Among 13 crystals with the cubic perovskite structure that contain oxygen, one with a lattice parameter a of 3.815 Å, within 0.010 Å, is to be found. Candidates are calculated one at a time with SevenNet-l3i5+D3(BJ) in SevenNet. For guidance, the already known mean atomic mass of every candidate is tabulated below.

\begin{tabular}{lr}
\hline
candidate & mean atomic mass (u) \\
\hline
MgTiO3 & 24 \\
CaSnO3 & 41 \\
BaTiO3 & 47 \\
CaZrO3 & 36 \\
ScBiO3 & 60 \\
SrTiO3 & 37 \\
TiSnO3 & 43 \\
LaAlO3 & 43 \\
SrZrO3 & 45 \\
BaSnO3 & 61 \\
SrHfO3 & 63 \\
CaTiO3 & 27 \\
KTaO3 & 54 \\
\hline
\end{tabular}

The choice was guided by earlier results for crystals with the cubic perovskite structure that contain oxygen: where the mean atomic mass is higher, the lattice parameter a is mostly larger as well.

1. First candidate: KTaO3. Result: 4.010 Å.
2. Too high. Next comes SrTiO3, whose mean atomic mass is lower (37 u). Result: 3.917 Å.
3. Since the last value exceeds the target, a candidate with a lower mean atomic mass is chosen. CaTiO3 (27 u) gives 3.862 Å.
4. The value lies above the target. A lower mean atomic mass is therefore sought, and MgTiO3, at 24 u, gives 3.819 Å.

This crystal is the one sought, and the search ends.